This search looks for a crystal among 10 crystals with the wurtzite structure whose volume per atom comes to 29.83 Å³, to within 0.70 Å³. Each is calculated in turn with PET-MAD-S 1.6 in UPET 0.3.1. Available beforehand: mean atomic mass for every candidate.

| candidate | mean atomic mass (u) |
|---|---|
| VN | 32.47 |
| InN | 64.41 |
| MgO | 20.15 |
| BeS | 20.54 |
| AlSb | 74.37 |
| TaAs | 127.94 |
| GaN | 41.87 |
| MgTe | 75.95 |
| InSi | 71.45 |
| CdS | 72.23 |

For crystals with the wurtzite structure, a higher mean atomic mass has mostly gone with a larger volume per atom in earlier results. That trend steers the selection.

1. First candidate: MgTe. Volume per atom: 33.82 Å³.
2. The result is above target, so InN, with a lower mean atomic mass of 64.41 u, is next. It gives 15.54 Å³.
3. The last two points, joined by a straight line, reach the target at mean atomic mass ≈ 73.43 u. Next AlSb (74.37 u): 29.54 Å³.

Target met. This crystal ends the search after three runs.